**Determination of the biaxial strain in the (0001) plane at which Ga5Co2Ru3 (R-3m) attains a specified volume per atom**

For Ga5Co2Ru3 (R-3m), the biaxial strain in the (0001) plane is to be found at which the volume per atom equals 13.729 Å³ within 0.040 Å³. Runs are made with PBE in VASP. No settings other than -1.5, 0, +1.5 and +3 % are available for runs.

The first run, at 0 %, gives 13.206 Å³. The current value being too low, the next setting is taken on the side indicated by the fact that stretching a crystal usually gives it more volume. At +1.5 %, 13.451 Å³ is found. The last two runs, joined by a straight line, put the target at roughly +3.2 %. The run is made at +3 %, the nearest available setting, and gives 13.724 Å³. With this result inside the tolerance, the search is complete after three runs.